## The biaxial strain in its plane at which InTe (single layer) reaches a target mean nearest-neighbour distance

Which biaxial strain in its plane yields a mean nearest-neighbour distance of 2.866 Å (within 0.001 Å) for InTe (single layer)? We answer with PBE calculations in Quantum ESPRESSO 7.5. Runs are possible at 0, +0.5, +1 and +2 %, and at no other setting.

A first run at 0 % returns 2.851 Å.

We know that stretching a crystal usually moves its atoms apart. With the current value too low, this points to +1 %, which yields 2.859 Å.

A straight line through the last two runs reaches the target at about +1.88 %. The nearest available setting, +2 %, gives 2.866 Å.

That is close enough to the target 2.866 Å, and the search ends. It takes three runs in total.

The table lists every run described above, in the order in which we make them.

```json
[
  {"strain (%)": 0, "mean nearest-neighbour distance (Å)": 2.851},
  {"strain (%)": 1, "mean nearest-neighbour distance (Å)": 2.859},
  {"strain (%)": 2, "mean nearest-neighbour distance (Å)": 2.866}
]
```